**Which share of Se replaced by S gives GaSb3Te2Se4 (Cm) the lattice parameter b we want?**

Calculations with r2SCAN+D3(BJ), run in VASP, are used here to find the share of Se replaced by S that brings the lattice parameter b of GaSb3Te2Se4 (Cm) to 3.9293 Å within 0.0060 Å. The search is confined to 0, 25, 50, 75 and 100 %, as these are the only settings at which runs can be made.

A first calculation is made at 25 %. It returns 4.0028 Å. This lies above the target. A second run at 50 % is needed to find the direction, and it gives 3.9658 Å. Going by a straight line through the last two runs, the target should be near 75 %. The nearest setting, 75 %, produces 3.9405 Å. Heading the right way but not yet there, the next calculation goes on to 100 %. It returns 3.9125 Å. The search ends without a match. The settings 75 % and 100 % are neighbours, and the target of 3.9293 Å lies between their results, yet neither comes within the tolerance. The closer of the two is 75 %, with 3.9405 Å, and a straight line between the two results reaches the target at about 85 %.